Adjustment of biaxial strain in the (001) plane to reach the required mean nearest-neighbour distance of B6AsP2N3 (Cm)

Calculations with GFN1-xTB in tblite were run to find the biaxial strain in the (001) plane that brought the mean nearest-neighbour distance of B6AsP2N3 (Cm) to 1.6992 Å within 0.0009 Å. No runs could be made outside the settings 0, +1, +2 and +3 %.

The first run, at 0 %, gave 1.6911 Å.
It was known that stretching a crystal usually moves its atoms apart. As the current value was too low, the search moved to +2 %, which gave 1.7046 Å.
A linear estimate from the last two results put the target at about +1.2 %. The run was made at +1 %, the closest setting, and gave 1.6997 Å.
That value lay within the tolerance, and the search was closed.